For Fe4Te3S (I4mm), the question was at which pressure its maximum atomic spin moment would equal 2.367 μB, to within 0.010 μB. Runs with r2SCAN+rVV10 in VASP were made to answer it. The crystal structures had been relaxed with PBE+D3(BJ) before these calculations were made. Runs were possible at 0, 3, 6 and 12 GPa and at no intermediate or further settings.

The first value obtained, at 0 GPa, was 2.502 μB. Since the first run was at the limit of the range and gave too high a value, every remaining candidate lay on one side of it. The following run used 6 GPa and returned 2.286 μB. Drawing a straight line through the last two results placed the target near 3.7 GPa. The closest setting available was 3 GPa, and it gave 2.370 μB. This was within the tolerance, and the search ended there.

All runs described above are listed below in the order in which they were carried out.

| pressure (GPa) | max. spin moment of an atom (μB) |
|---|---|
| 0 | 2.502 |
| 6 | 2.286 |
| 3 | 2.370 |